Exercise: finding a target longitudinal speed of sound among crystals of space group P3m1

Among 10 crystals of space group P3m1, which one has a longitudinal speed of sound of 4.03 km/s, to within 0.20 km/s? Each candidate is calculated in turn with MACE-MPA-0, using MACE. The following table gives the known mean atomic mass for each candidate.

| candidate | mean atomic mass (u) |
|---|---|
| AlB2PN2 | 17.9 |
| Pb6Te2Se3S | 147.3 |
| CoNi2Pd | 70.7 |
| Zr5Hf3N8 | 69.0 |
| Nb3CrMoN5 | 49.7 |
| CrMoN2 | 44.0 |
| GaBPN | 31.4 |
| HfNbCrN3 | 60.9 |
| CoNiCu3Pt | 83.9 |
| TlAgSe2 | 117.5 |

In earlier results for crystals of space group P3m1, crystals with a higher mean atomic mass have usually had a lower longitudinal speed of sound. The search makes use of this trend. For AlB2PN2, the first candidate, the calculated longitudinal speed of sound is 10.14 km/s. The value lies above the target, and the next choice is therefore TlAgSe2, with a higher mean atomic mass of 117.5 u. Its result is 2.74 km/s. Too low. A lower mean atomic mass should help, so CoNi2Pd is next, with a mean atomic mass of 70.7 u. It gives 5.62 km/s. A straight line through the last two results puts the target at a mean atomic mass of about 96.5 u. Of the remaining candidates, CoNiCu3Pt comes nearest (83.9 u), and it gives 4.75 km/s. Over four runs, no crystal matched. Taking the results and the search rule together, the mean atomic mass of the crystal sought ought to lie between 83.9 u and 117.5 u. No candidate left untried has a value in that range, so the search ends here. The best result was 4.75 km/s, for CoNiCu3Pt.